In search of the right strain along [001] under uniaxial stress: the density of HgSnTeSe (Pmm2)

Using SCAN in VASP, I looked for the strain along [001] under uniaxial stress at which the density of HgSnTeSe (Pmm2) equals 7.70 g/cm³ to within 0.01 g/cm³. The settings available to me were limited to -3, -2, -1 and 0 %.

I started at −3 % and got 7.79 g/cm³. So far the value was too high. It is well established that stretching a crystal usually lowers its density, so the next setting to try was −2 %, and it gave 7.75 g/cm³. By a straight line through the last two points, the target should lie around −0.8 %. At −1 %, the nearest setting, the result is 7.70 g/cm³. That result lies within the tolerance, so three runs were all it took.